### Search among crystals that contain tantalum for a given band gap

Target: a band gap of 0.674 eV within 0.100 eV, among 11 crystals that contain tantalum. Each candidate is calculated in turn with rSCAN in GPAW 26.7.0. The structures used had been relaxed with r2SCAN.

Each candidate with its mean atomic mass, known beforehand:

| candidate | structure | mean atomic mass (u) |
|---|---|---|
| Ta3NbN4O4 | Cm | 63.0 |
| TaCu3S4 | P-43m | 62.5 |
| TaIr3 | Cu3Au type | 189.4 |
| CsTaS3 | P6_3mc | 82.0 |
| TaCu3Se3S | R3m | 80.1 |
| Ta3VN4O4 | Cm | 59.5 |
| TiTaSi2Ge2 | C2 | 71.7 |
| HfTaGe2 | P4/mmm | 126.2 |
| Ta2Se5 | C2/m | 108.1 |
| TaVW2 | Pmmm | 149.9 |
| Ta3SbN4O4 | Cm | 65.4 |

For crystals that contain tantalum, earlier results link a higher mean atomic mass mostly to a smaller band gap. The choice of candidates follows this.

For TaCu3S4, the first candidate, band gap is 2.077 eV. Above the target, so a higher mean atomic mass is tried next. Ta2Se5, at 108.1 u, gives 0.000 eV. By a straight line through the last two results, the target lies near a mean atomic mass of 93.3 u. CsTaS3, at 82.0 u, comes nearest and gives 0.662 eV. Match found after three runs: this crystal meets 0.674 eV within tolerance.